The goal is a band gap of 0.385 eV for YScAlN3 (C2/m), with a tolerance of 0.004 eV, and the setting we vary is the pressure. Each run is a PBE calculation in Quantum ESPRESSO 7.5. We can only run the calculation at a fixed set of settings, namely 0, 1.5, 3 and 6 GPa.

We start at 0 GPa and get 0.404 eV.

So the opening run was at the edge of the range, and it gave too high a value. There is no room to go further out, which means every remaining candidate is on one side. We take 1.5 GPa next and get 0.384 eV. This is close enough to the target of 0.385 eV, and we can stop.